Calculations with revPBE in VASP 6.6.1, performed for one candidate at a time, were used to find which of 11 crystals of two elements has a volume per atom of 16.5 Å³, within 0.8 Å³. Known values of the mean atomic mass for all candidates are given in the following table.

```
candidate,mean atomic mass (u)
InTe (rock salt),121
MnSb (NiAs type),88
MoSi2 (P6_222),51
Al2O3 (R-3c),20
HgTe (zinc blende),164
HfO2 (P2_1/c),70
CuO (P4_2/mmc),40
PtSe (WC type),137
PbO2 (rutile),80
ZnS (wurtzite),49
Ni2Si (Pnma),48
```

The choice of the next candidate was based on earlier results for crystals of two elements, in which a higher mean atomic mass mostly accompanies a larger volume per atom.

We began with MnSb, whose volume per atom comes out as 21.0 Å³. Being too high, the value calls for a lower mean atomic mass. For HfO2, with 70 u, the result is 11.8 Å³. Following the linear estimate of about 79 u for the mean atomic mass, the next candidate was PbO2 (80 u), which yields 15.2 Å³. With the results in hand and the search rule applied, the wanted crystal is expected to have a mean atomic mass between 80 u and 88 u. Among the candidates not yet tried, none lies in that range, and the search therefore ends here. The closest value was found for PbO2, namely 15.2 Å³.